Which share of Br replaced by Cl brings the volume per atom of Cs2CdPbBr6 (P4/mmm) to 37.6 Å³, within 0.3 Å³? Calculations with r2SCAN in VASP 6.6.1 can answer this. Please keep in mind that only 0, 16.7, 50, 83.3 and 100 % can be computed. Intermediate settings are not accessible.

At 100 %, the calculation gives 32.9 Å³.

With the first run at the end of the available range giving a value that is too low, all remaining settings lie on one side of it. Of these, 50 % is tried next and gives 35.3 Å³.

Linearly, the target would be reached at about 2 %. The nearest setting available is 0 %, and it yields 38.1 Å³.

A straight line through the last two runs reaches the target at about 9 %. The nearest available setting is 16.7 %, which gave 37.4 Å³.

This agrees with 37.6 Å³ within the tolerance, so no further runs are needed.

For completeness, the runs are listed here in the order in which they were done.

```
share replaced (%)  volume per atom (Å³)
100                                 32.9
50                                  35.3
0                                   38.1
16.7                                37.4
```